Finding the biaxial strain in the (001) plane that gives MgGeO3 (C2/m) a target minimum direct gap

Which biaxial strain in the (001) plane brings the minimum direct gap of MgGeO3 (C2/m) to 2.90 eV, within 0.02 eV? Calculations with PBEsol in VASP 6.6.1 can answer this. No settings other than -2, -1, 0, +1 and +2 % can be used for the runs.

At 0 %, the calculation gives 2.86 eV. Because the result is too low and the trend is not yet known, I ran a second calculation at -1 %. The result was 2.95 eV. The search ends without a suitable setting. The target of 2.90 eV lies between the results for -1 % and 0 %, which are neighbouring settings, but neither result falls within the tolerance. The closer of the two is 0 %, with 2.86 eV. A linear interpolation between the two results reaches the target at roughly -0.4 %.